**The search for a given effective electron mass among crystals that contain sulfur**

The aim is to identify which of 10 crystals that contain sulfur has an effective electron mass of 0.28 mₑ, to within 0.03 mₑ. The effective electron mass is calculated with PBE in the unnamed code, one candidate at a time.

Values of the minimum direct gap, obtained in earlier calculations, are available for all candidates and are given below.

| candidate | minimum direct gap (eV) |
|---|---|
| Li2TaNbS6 (R3) | 0.95 |
| HfSO5 (Pnma) | 4.24 |
| Mg5TeSe3S (Imm2) | 1.96 |
| Hg5PbS6 (Pm) | 0.53 |
| Ti4SN4O (Cm) | 2.02 |
| ZnPb2Se2S (I-4m2) | 1.02 |
| Zn2CdHgS4 (P3m1) | 0.68 |
| Al3GaIn4S12 (R3) | 1.06 |
| In2HgS4 (P-42m) | 1.04 |
| ZnCd5SeS5 (P3m1) | 0.72 |

Earlier results for crystals that contain sulfur show that those with a larger minimum direct gap mostly also have a larger effective electron mass. This tendency guides the choice of candidates here.

1. As the first candidate, Al3GaIn4S12 is calculated, yielding an effective electron mass of 0.12 mₑ.
2. This value is too low, so a crystal with a larger minimum direct gap is considered next: Mg5TeSe3S, whose minimum direct gap is 1.96 eV. It gives 0.21 mₑ.
3. The result is below the target, which points to a crystal with a larger minimum direct gap. For Ti4SN4O, with a minimum direct gap of 2.02 eV, the value obtained is 1.01 mₑ.

The search ends here without success. On the basis of the results so far and the rule that directed the search, the wanted crystal would have a minimum direct gap between 1.96 eV and 2.02 eV. Among the candidates not yet tried, none lies in this interval. The closest value reached was Mg5TeSe3S's, 0.21 mₑ.